At which biaxial strain in the (0001) plane does Y2C (R-3m) have a mean nearest-neighbour distance of 2.5223 Å, to within 0.0030 Å? Calculations with PET-OMat-S in UPET are used to answer this. The available settings are 0, +1.5, +3 and +4.5 %, and runs at settings in between are not possible.

Starting at 0 %, the calculation gives 2.4805 Å. So far the result is too low. It is known that stretching a crystal usually moves its atoms apart. Following this, the search moves to +1.5 % and obtains 2.5007 Å. Next, +3 % is chosen as the setting nearest to +3.1 %, where a straight line through the last two runs meets the target. It gives 2.5210 Å. The search is complete after three runs, since the value meets the tolerance.